I wanted to find the biaxial strain in the (100) plane at which the volume per atom of LaLuAl2O6 (I-42m) reaches 10.25 Å³, within 0.03 Å³, using PET-OMat-S calculations in UPET. I can only run calculations at the following settings: -2.4, -1.2, 0, +1.2 and +2.4 %.

Starting point: +2.4 %, result 10.93 Å³. At this point the result is too high. I know that stretching a crystal usually gives it more volume, so the next setting to try is 0 %. It gave 10.59 Å³. The linear estimate from the two latest runs is −2.4 %. Taking the nearest setting, −2.4 %, I obtained 10.27 Å³. The result lies within the tolerance of the target, so no further runs are needed.

Below I list the complete set of runs described so far, ordered as they were made.

\begin{tabular}{lr}
\hline
strain (\%) & volume per atom (Å³) \\
\hline
2.4 & 10.93 \\
0 & 10.59 \\
-2.4 & 10.27 \\
\hline
\end{tabular}